# Tuning the lattice parameter a of AlAs (zinc blende) through the share of As replaced by P

Our question concerns AlAs (zinc blende): what share of As replaced by P brings its lattice parameter a to 5.50 Å, give or take 0.01 Å? To find out, we run PBE+D3(BJ) calculations in CP2K. Only 0, 25, 50, 75 and 100 % are available as settings for the runs, and any answer must be chosen from among them.

A first run at 25 % gives a value of 5.61 Å. That is above the target, but one point is not enough to know in which direction to move. A second run at 0 % gives 5.67 Å. Fitting a straight line through the last two runs, we expect the target at about 71 %, so the next run is at 75 %, the nearest possible setting. It gives 5.50 Å. The result is within the accepted tolerance, so we can stop.